# Target minimum direct gap in crystals that contain indium

Which of 10 crystals that contain indium has a minimum direct gap within 0.06 eV of 0.56 eV? Candidates are calculated one by one with r2SCAN in the unnamed plane-wave code. Earlier calculations provide the volume per atom of all candidates. They are collected in the table below.

| candidate | volume per atom (Å³) |
|---|---|
| Ga3InAsP3 (Amm2) | 22.20 |
| Y3Ga2InN6 (P3m1) | 15.49 |
| AlIn2N3 (P3m1) | 13.84 |
| ScInSe2 (R3m) | 25.57 |
| InFeO3 (R32) | 11.40 |
| Ga2In2As3P (R3m) | 24.94 |
| Sc2GaInO6 (P-6m2) | 11.99 |
| In5As2P3 (Imm2) | 26.81 |
| InCuTe2 (I-42d) | 30.32 |
| AlIn2N3 (P6_3mc) | 13.83 |

The candidates are crystals that contain indium. For such crystals that contain indium, earlier results link a larger volume per atom with a smaller minimum direct gap in most cases. The choice relies on this link. Starting with InCuTe2, the result is 0.43 eV. Below target. Next is In5As2P3, chosen for its smaller volume per atom (26.81 Å³), with the result 0.57 eV. The result matches the target of 0.56 eV within the tolerance, so this crystal is the one sought.